The target is a volume per atom of 11.94 Å³ for Cu3Pd (Cu3Au type), with a tolerance of 0.02 Å³. The biaxial strain in the (001) plane is varied between runs, each calculated with MEAM in LAMMPS. At settings other than -4.5, -3, -1.5 and 0 %, no runs could be done.

A first run is made at 0 %. It gives 12.05 Å³. The current result is too high, and stretching a crystal usually gives it more volume. This fixes the side on which the next setting is chosen. At -3 % the calculation gives 11.82 Å³. A straight line fitted through the two latest points meets the target near -1.4 %. The closest setting available, -1.5 %, yields 11.94 Å³. The result therefore agrees with the target of 11.94 Å³ within the tolerance, and no further run is needed.